Screening crystals of three elements for a target effective hole mass

Which of 11 crystals of three elements has an effective hole mass of 2.777 mₑ within 0.080 mₑ? Candidates calculated in turn with PBE using CP2K. Before the runs, all structures had been relaxed with PBEsol. Band gap for each candidate, from earlier calculations:

| candidate | structure | band gap (eV) |
|---|---|---|
| Al5Sb2P3 | I-4m2 | 0.887 |
| RuSbS | P2_1/c | 0.961 |
| Mg8SeS7 | P3m1 | 2.624 |
| TiSiO4 | Pmn2_1 | 1.644 |
| SnSiO4 | P6_3 | 3.186 |
| AlBP2 | P-4m2 | 0.709 |
| CdGeP2 | I-42d | 0.896 |
| ScAlO3 | R32 | 4.426 |
| Rb2HgO2 | I4/mmm | 2.198 |
| YNbO4 | P2_1 | 2.604 |
| AgPS2 | R-3 | 1.486 |

Previous results for crystals of three elements: larger band gap, mostly larger effective hole mass. Used to order the candidates.

First candidate: AgPS2. Effective hole mass: 2.093 mₑ. This is too low, so the next candidate has a larger band gap: Rb2HgO2, with 2.198 eV. It gives 2.174 mₑ. To bring the result up, SnSiO4 is calculated next, with a larger band gap of 3.186 eV. It gives 2.726 mₑ. This crystal fits. No further candidates checked.